This search covers 11 films with (100) faces. It looks for a minimum direct gap of 0.6 eV, within 0.1 eV. Each run is a PBEsol calculation in VASP for a single candidate.

The following table gives the mean nearest-neighbour distance of the candidates. These values come from earlier calculations.

| candidate | crystal structure | film | mean nearest-neighbour distance (Å) |
|---|---|---|---|
| SnSiO4(100) | I-4 | 10.5 Å | 1.6962 |
| AlGaS3(100) | C2/m | 15.1 Å | 2.2873 |
| Al4InAs2P3(100) | Imm2 | 6.0 Å | 2.3969 |
| Al2GaP3(100) | Imm2 | 7.7 Å | 2.3331 |
| Al2InSb3(100) | I-4m2 | 8.9 Å | 2.6920 |
| HfSiO4(100) | P4/nbm | 10.1 Å | 1.7451 |
| Al2Ga2AsP2Cl3(100) | – | 10 Å, As at the surface | 2.3588 |
| HgTe(100) | zinc blende | 9.2 Å | 2.7640 |
| Al3In2As5(100) | Imm2 | 4.1 Å | 2.4465 |
| MgZn2O3(100) | C2 | 9.7 Å | 1.9265 |
| ZrHfO4(100) | P2_1 | 5.0 Å | 1.9984 |

The choice of candidates relies on earlier results for films with (100) faces. There, the minimum direct gap mostly falls as the mean nearest-neighbour distance rises. Those with a larger mean nearest-neighbour distance mostly have a smaller minimum direct gap.

HfSiO4(100) is calculated first. It gives 3.9 eV. The last result is too high. A crystal with a larger mean nearest-neighbour distance is next. This is HgTe(100), with a mean nearest-neighbour distance of 2.7640 Å. It gives 0.6 eV. This crystal matches the target of 0.6 eV. The search is complete after two runs.